Determination of the biaxial strain in the (0001) plane at which MoSn3S8 (R-3m) attains a given volume per atom

At what biaxial strain in the (0001) plane does the volume per atom of MoSn3S8 (R-3m) come to 24.38 Å³? A result within 0.06 Å³ is accepted, and each run is made with PET-MAD-S 1.6 in UPET. Calculations can be carried out at the following settings only: -1, 0, +1 and +2 %.

At 0 %, the calculation yields 23.62 Å³. It is known that stretching a crystal usually gives it more volume. With the current value too low, the setting is therefore moved to +2 %, and 24.36 Å³ is obtained. The result agrees with the target within the tolerance, so the search is stopped after two runs.